Search among crystals of space group P3m1 for a given elastic constant C44

The question is which of 12 crystals of space group P3m1 has an elastic constant C44 of 88.6 GPa, within 4.0 GPa. I calculate the elastic constant C44 with SevenNet-l3i5 in SevenNet, one candidate at a time. The candidates and their mean nearest-neighbour distances, taken from earlier calculations, are listed below.

```
candidate    mean nearest-neighbour distance (Å)
Mg6TeS5                                   2.4903
HfTa3C2N2                                 2.2548
Ta2VCN2                                   2.1661
Hf3Ti3Si2C4                               2.2922
AlGa3Sb3P                                 2.5602
HfWC                                      2.1607
GaInP2                                    2.4411
CoIrRu                                    2.6331
GaInAs2                                   2.5565
Nb5MoC3N3                                 2.2046
MgZn2CdSe4                                2.5313
GaInN2                                    2.0178
```

Earlier results for crystals of space group P3m1 show that those with a larger mean nearest-neighbour distance mostly have a lower elastic constant C44. This relation guides the choice among the candidates.

1. First run: GaInP2, giving 30.5 GPa.
2. The value lies below the target, which points to a smaller mean nearest-neighbour distance. The next candidate is HfWC, with 2.1607 Å, and it yields 88.9 GPa.

This crystal meets the criterion, so I stopped after two runs.